At which biaxial strain in the (100) plane does the mean nearest-neighbour distance of AlBN2 (P-4m2) come to 1.7077 Å, within 0.0020 Å? This is determined with r2SCAN in GPAW 26.7.0. The accessible settings are limited to -2, -1, 0, +1 and +2 %.

The calculation at 0 % comes first and gives 1.6965 Å. The value so far is too low. Since stretching a crystal usually moves its atoms apart, the next setting is +2 %, which gives 1.7088 Å. This meets the target within tolerance, which ends the search. Exactly 1.7077 Å corresponds, by interpolation between runs, to about +1.82 %.